For BaFe2PbO6 (P4/mmm), we want the biaxial strain in the (001) plane that gives a density of 7.710 g/cm³ within 0.009 g/cm³. Calculations with PBE in SIESTA settle this. Runs are possible only at the following settings: -2.4, -1.6, -0.8 and 0 %.

At 0 %, the first result is 7.525 g/cm³. So far the result is too low, and stretching a crystal usually lowers its density. That points to -1.6 % as the next setting. It gives 7.651 g/cm³.

A straight line through the two latest results hits the target at about -2.35 %. The closest setting is -2.4 %, with a result of 7.715 g/cm³. That is close enough to the target of 7.710 g/cm³, and the search stops.